Screening crystals of four elements for a target Debye temperature

Which of 11 crystals of four elements has a Debye temperature of 577.98 K, within 10.00 K? The Debye temperature is calculated with r2SCAN+D3(BJ) in the unnamed plane-wave code, one candidate at a time.

Known values of the volume per atom, from earlier calculations, for each candidate:

```
candidate,structure,volume per atom (Å³)
YScInN3,P3m1,12.720
ScGaAu2O4,P-3m1,12.752
Sr3LiNbO6,R-3c,13.901
NaScZn4N4,P2/m,11.165
GaInCu2O4,P-3m1,12.137
ScZnGaO4,Imma,10.996
Mg2HfSiO6,R3,9.826
Mg2TiSiO6,R3,9.358
ScInCu2O4,P-3m1,13.045
AlInAsP,P3m1,23.901
La2AlGaO6,C2/m,11.235
```

Among crystals of four elements, earlier results show that a larger volume per atom mostly goes with a lower Debye temperature, and the choice follows this. A first calculation, for ScGaAu2O4, returns 332.57 K. Too low. Turning to a smaller volume per atom, the next candidate is Mg2TiSiO6 (9.358 Å³), which gives 839.43 K. From the last two results, a straight line points to a volume per atom near 11.109 Å³. Running NaScZn4N4, at 11.165 Å³, gives 579.32 K. This crystal is the one sought, matching 577.98 K. The search ends after three runs.